At what biaxial strain in the (110) plane does the volume per atom of MgZnO2 (P-4m2) come to 12.257 Å³, within 0.010 Å³? This is settled by calculations with PBE in GPAW. Calculations are available only at -2.4, -1.6, -0.8 and 0 %.

Starting at −2.4 %, the result is 12.053 Å³.

Since stretching a crystal usually gives it more volume and the present value is too low, −1.6 % is the natural next setting. It yields 12.128 Å³.

Drawn through the last two runs, a straight line meets the target at about −0.22 %. The next run is at 0 %, the nearest setting, and gives 12.258 Å³.

With this value inside the tolerance, no further runs are needed.